**Finding the strain along [001] under uniaxial stress for a target volume per atom in HfSiO4 (Cmmm)**

This search concerns HfSiO4 (Cmmm) and its volume per atom. The target is 10.341 Å³, with a tolerance of 0.007 Å³. The setting to vary is the strain along [001] under uniaxial stress, and the runs use PET-OMat-S in UPET. The available settings are limited to -1.5, -0.75, 0, +0.75 and +1.5 %.

The search starts at +0.75 %. The result is 10.375 Å³. At this point the value is too high. The relevant fact is that stretching a crystal usually gives it more volume. This points to -0.75 % as the next setting. The run gives 10.310 Å³. The last two runs define a straight line. That line meets the target at about -0.03 %. The next run is at the nearest available setting, 0 %, and gives 10.342 Å³. The result lies within the tolerance. The search took three runs in total.

The following table collects every run described so far. The rows follow the order of the calculations.

```
strain (%)  volume per atom (Å³)
0.75                      10.375
-0.75                     10.310
0                         10.342
```